This entry seeks, among 12 crystals of space group C2/m that contain oxygen, one with a density of states near the Fermi level of 0.58 states/eV per atom, within 0.02 states/eV per atom. The density of states near the Fermi level is calculated for one candidate at a time with PBE in VASP.

Known values of mean atomic mass for all candidates are listed below.

| candidate | mean atomic mass (u) |
|---|---|
| FeRuBi2O6 | 67.1 |
| WCO | 70.6 |
| CuSnO3 | 46.1 |
| Na2CoRuO4 | 33.7 |
| MgNiPd2O4 | 45.0 |
| Cr2FeAuO4 | 52.6 |
| MnNiPd2O4 | 48.8 |
| MgZn2Hg2O5 | 63.6 |
| LuNiAg2O4 | 64.2 |
| Bi4SbBrO4 | 110.2 |
| LiFePd2O4 | 42.5 |
| CuAgO2 | 50.9 |

For crystals of space group C2/m that contain oxygen, earlier results show that the density of states near the Fermi level is mostly lower where the mean atomic mass is higher. This rule guides which candidate comes next.

1. MgNiPd2O4 comes first. Its density of states near the Fermi level is 0.32 states/eV per atom.
2. With the result too low, Na2CoRuO4 is chosen for its lower mean atomic mass of 33.7 u. It returns 0.58 states/eV per atom.

With this result, the crystal sought has been found, and the search stops after two runs.